## How the pressure was adjusted to set the mean nearest-neighbour distance of LiScF4 (R-3m)

We searched for the pressure at which LiScF4 (R-3m) had a mean nearest-neighbour distance of 2.1105 Å, allowing a deviation of 0.0020 Å. All runs used PBE in ABINIT. We restricted ourselves to 0, 1.5, 3 and 6 GPa, because no calculations could be carried out at any other setting.

At 0 GPa, the first calculation gave 2.1202 Å. At this point the value was too high. We knew that pressure usually brings the atoms closer together, so we chose 3 GPa as the next setting, on the side that this pointed to. It gave 2.1003 Å. We drew a straight line through the last two results. It crossed the target at about 1.5 GPa, so we ran the nearest available setting, 1.5 GPa, and got 2.1105 Å. This met the target of 2.1105 Å within the tolerance, so we stopped.